Which of 10 crystals that contain nitrogen has a minimum direct gap of 1.12 eV, within 0.08 eV, is examined here with optB88-vdW in VASP, the minimum direct gap being calculated for one candidate at a time. The geometries used here had been obtained beforehand by relaxation with r2SCAN. Known values of the mean atomic mass for the candidates are collected in the following table.

```json
[
  {"candidate": "GaAlN2", "structure": "P3m1", "mean atomic mass (u)": 31},
  {"candidate": "ZnGeN2", "structure": "Pna2_1", "mean atomic mass (u)": 42},
  {"candidate": "Sc3In2N5", "structure": "Immm", "mean atomic mass (u)": 43},
  {"candidate": "ScAlIn2N4", "structure": "I-4m2", "mean atomic mass (u)": 45},
  {"candidate": "AlIn3N4", "structure": "Pm", "mean atomic mass (u)": 53},
  {"candidate": "LaHfNO2", "structure": "I2_12_12_1", "mean atomic mass (u)": 73},
  {"candidate": "HfSi3Ge2N8", "structure": "Cc", "mean atomic mass (u)": 37},
  {"candidate": "LaZrNO2", "structure": "I2_12_12_1", "mean atomic mass (u)": 55},
  {"candidate": "Y3In2N5", "structure": "Immm", "mean atomic mass (u)": 57},
  {"candidate": "Si3Ge2SnN8", "structure": "Pm", "mean atomic mass (u)": 33}
]
```

Earlier results indicate that, within crystals that contain nitrogen, the minimum direct gap mostly falls as the mean atomic mass rises: those with a higher mean atomic mass have a smaller minimum direct gap. The search was directed on this basis.

The first crystal examined is AlIn3N4, and its minimum direct gap is 0.41 eV. The result lies below the target. Accordingly, Sc3In2N5, whose mean atomic mass of 43 u is lower, is calculated next and gives 1.09 eV. The target of 1.12 eV is reached within the tolerance, and the search was completed after two runs with this crystal.